We want to find, among 13 crystals that contain hafnium, one whose Young's modulus is 119.3 GPa to within 10.0 GPa. Each candidate is calculated in turn with PET-OMAD-S in UPET 0.3.1. Earlier calculations already give the formation energy of each candidate, as listed in the table below.

| candidate | structure | formation energy (eV/atom) |
|---|---|---|
| HfTaNb2N4 | P2/m | -1.3574 |
| HfTiRuN3 | P3m1 | -1.1585 |
| BaHfInSi2 | Cmmm | -0.3013 |
| HfPtSi2 | Pmn2_1 | -0.7066 |
| Hf2TiSi6 | C222 | -0.5937 |
| HfIrSb | half-Heusler | -0.8950 |
| HfTa3Si8 | Amm2 | -0.4646 |
| ZrHfV2W2 | Pmma | -0.0888 |
| ZrHfRu2Sb2 | R3m | -0.5585 |
| HfTiMoN3 | P3m1 | -1.3749 |
| HfGeSe | P4/nmm | -1.0255 |
| HfTi2TaSi8 | Pm | -0.6027 |
| Hf3TiNb2N6 | C2/m | -1.6932 |

Since earlier results for crystals that contain hafnium show that those with a higher formation energy mostly have a lower Young's modulus, we let the formation energy guide which candidate comes next.

The search begins with HfTaNb2N4, at 400.2 GPa. The target lies below this value. The next crystal should have a higher formation energy, and ZrHfV2W2, at -0.0888 eV/atom, is chosen. Its result is 121.2 GPa. Since the result agrees with the target value, 119.3 GPa, within the tolerance, this is the crystal we wanted.